We search 8 crystals that contain oxygen for an elastic constant C11 of 254 GPa, within 7 GPa, calculating one candidate at a time with MACE-MPA-0 in MACE 0.3.16.

We already know the formation energy of each candidate from previous calculations. The values are as follows.

```
candidate,formation energy (eV/atom)
Mg2GaIn3O8 (R-3m),-2.0689
LuScGa2O6 (P-3m1),-2.8877
Ba3Ta2SnO9 (P-3m1),-2.8454
ZnIn2SnO6 (R3),-1.6932
CuSnO2 (I4mm),-1.0308
Ba3CaN2O (P4/mmm),-0.9962
NaZr2BiO6 (Fm-3m),-2.4995
K3PtO2 (P4_2/mnm),-1.0885
```

The choice follows a trend seen in earlier results for crystals that contain oxygen. Those with a higher formation energy mostly have a lower elastic constant C11.

1. First we calculate K3PtO2, which gives an elastic constant C11 of 56 GPa.
2. The value is too low. Next comes LuScGa2O6, whose formation energy of −2.8877 eV/atom is lower, and it gives 253 GPa.

That value matches the target, 254 GPa, and the search ends after two runs.